This experiment searches 11 crystals that contain tin for a minimum direct gap of 2.1 eV, with a tolerance of 0.1 eV. The minimum direct gap of each candidate is obtained separately with PBE in CP2K 2026.2. Before these calculations, all structures were relaxed with rVV10.

For each candidate the mean atomic mass is known in advance. The table gives these values.

<table>
<tr><th>candidate</th><th>structure</th><th>mean atomic mass (u)</th></tr>
<tr><td>HfGe3Sn2O9</td><td>P4mm</td><td>51.9</td></tr>
<tr><td>GeSnO2</td><td>Cmc2_1</td><td>55.8</td></tr>
<tr><td>SnS2</td><td>CdI2 type</td><td>60.9</td></tr>
<tr><td>CdSnO2</td><td>Cmc2_1</td><td>65.8</td></tr>
<tr><td>GeSnTe2</td><td>Pmn2_1</td><td>111.6</td></tr>
<tr><td>Pt3SnSe4S4</td><td>P2/m</td><td>95.7</td></tr>
<tr><td>SrSnO2</td><td>Cmc2_1</td><td>59.6</td></tr>
<tr><td>Ge4SnTe4S</td><td>R3m</td><td>95.2</td></tr>
<tr><td>BaSnO2</td><td>Cmc2_1</td><td>72.0</td></tr>
<tr><td>SnSe</td><td>Pnma</td><td>98.8</td></tr>
<tr><td>TaSn2BiO6</td><td>Pmm2</td><td>72.3</td></tr>
</table>

Earlier work on crystals that contain tin shows that a higher mean atomic mass is mostly found together with a smaller minimum direct gap, and this is used to direct the search.

SnSe is calculated first, giving a minimum direct gap of 0.9 eV. This is too low, so a crystal with a lower mean atomic mass is taken next: SrSnO2, with 59.6 u. It gives 0.9 eV. Below target. Next: HfGe3Sn2O9, lower mean atomic mass (51.9 u). Result: 2.1 eV. The crystal sought has thus been found, and the search is complete.